## Locating the number of layers that yields a desired minimum direct gap for ZrS2 (CdI2 type)

The aim is a minimum direct gap of 2.83 eV (tolerance 0.01 eV) for ZrS2 (CdI2 type), to be reached by varying the number of layers. Calculations use HSE06@PBE in GPAW. These calculations start from structures relaxed with PBE+D3(BJ). Runs can be carried out only at 1, 2, 3 and 5 layers, with no intermediate settings.

The search begins at 3 layers, with a result of 2.78 eV. The value is too low. To learn which way to move, a second run at 2 layers is made, giving 2.83 eV. The result is close enough to the target of 2.83 eV, so no further runs are needed.